This section describes a search among 10 point defects in crystals that contain tantalum for a change in volume per atom of 0.86 %, within a tolerance of 0.20 %. Each candidate was calculated in turn with rSCAN as implemented in VASP.

The following table lists the distance to the site's neighbours of each candidate, taken from earlier calculations.

```
candidate  crystal structure                      defect  mean distance to neighbours (Å)
TaNbC2                  R-3m  Zr-doped, cell of 28 atoms                           2.2830
Ta2W3CN4               P-6m2   O-doped, cell of 40 atoms                           2.2401
Ta5Si3                I4/mcm                    16.7% Sb                           2.7262
Ta3SiC2             P6_3/mmc                       25% B                           2.2548
TaMoC2                 P-6m2                      25% Nb                           2.2717
TiTaNbN3               P-6m2                      25% Bi                           2.8045
K2TaSbO6              P4/mmm                     16.7% N                           2.0232
TiTaSi4               P2_1/m                    6.25% Bi                           2.7760
TaInS2                 P-6m2  Br-doped, cell of 36 atoms                           2.6345
TaTeF2                P4/mmm  Sb-doped, cell of 32 atoms                           2.6725
```

Earlier results for point defects in crystals that contain tantalum show that those with a larger distance to the site's neighbours mostly have a larger change in volume per atom. We use this to guide the choice of candidates. The search begins with Br-doped TaInS2. Its change in volume per atom is 1.57 %. Too high a value calls for a smaller distance to the site's neighbours. The next candidate is TaMoC2 with 25% Nb, at 2.2717 Å, and it gives 0.03 %. Since the result is too low, we moved to a larger distance to the site's neighbours and calculated Zr-doped TaNbC2 (2.2830 Å), obtaining 1.00 %. With this result, the crystal is identified after three runs.